For Al3NiPt (P3m1), we search for the share of Ni replaced by Ti that gives a lattice parameter c of 5.05 Å, within 0.02 Å. Each run uses LDA in SIESTA 5.4.2. We pick the answer from 0, 33.3, 66.7 and 100 %, because those are the only settings we can run.

We begin with 0 %, which gives 5.00 Å. Our first run sits at an extreme setting, and its value comes out too low. Only settings on one side remain, so we try 66.7 % next, which gives 5.16 Å.

The linear estimate from the last two runs points to about 21 %, so we run the nearest setting, 33.3 %, and get 5.05 Å. This meets the target of 5.05 Å within the tolerance, which ends the search after three runs.